**Locating the pressure at which Cs2CuSbF6 (P4/mmm) reaches a set volume per atom**

The aim is to find the pressure at which Cs2CuSbF6 (P4/mmm) has a volume per atom of 17.42 Å³, to within 0.20 Å³. Calculations use PBEsol in Quantum ESPRESSO 7.5. Runs are possible only at 0, 2.5, 5 and 10 GPa, so the answer is limited to these settings.

At 0 GPa, the first result is 19.39 Å³. The value so far is too high. Since pressure lowers the volume per atom, the next run moves to 5 GPa. It gives 16.64 Å³. Drawing a straight line through the last two points gives about 3.6 GPa. The nearest setting we can use, 2.5 GPa, yields 17.39 Å³. This is within the tolerance, so the search stops here.